## A crystal with the wanted band gap among crystals of three elements

Goal: among 10 crystals of three elements, find one with a band gap of 1.472 eV (tolerance 0.070 eV). Each candidate is calculated separately in GPAW 26.7.0 at the PBEsol level. The table below gives the formation energy of the candidates as found in earlier calculations.

\begin{tabular}{lr}
\hline
candidate & formation energy (eV/atom) \\
\hline
ZnSiP2 (P4/mmm) & 0.3501 \\
Ti2MoN3 (Immm) & -1.3992 \\
Mg3ZnTe4 (P-43m) & -0.7015 \\
TaVC2 (R-3m) & -0.5506 \\
HfWSi4 (P2/c) & -0.4492 \\
ScAlN2 (I4\_1/amd) & -1.5921 \\
Ba2Hf7S16 (R-3) & -1.6661 \\
Si10Ge5C (P1) & 0.1162 \\
Zn4CdS5 (P3m1) & -0.7714 \\
NaAsF6 (Fm-3m) & -2.3643 \\
\hline
\end{tabular}

Among crystals of three elements, a higher formation energy mostly goes with a smaller band gap, according to earlier results. The choice follows this.

First candidate: ZnSiP2, with a band gap of 0.000 eV.

The result is below target. Next comes HfWSi4, whose formation energy is lower at -0.4492 eV/atom, and it gives 0.000 eV.

To bring the value up, Ti2MoN3 is chosen (formation energy -1.3992 eV/atom, lower). Result: 0.000 eV.

The result lies below the target. The next candidate therefore has a lower formation energy: NaAsF6, at -2.3643 eV/atom, which gives 5.125 eV.

Drawing a straight line through the two latest points gives a formation energy of roughly -1.6764 eV/atom. Ba2Hf7S16, with -1.6661 eV/atom, is nearest and yields 1.444 eV.

That matches. Search done after five runs.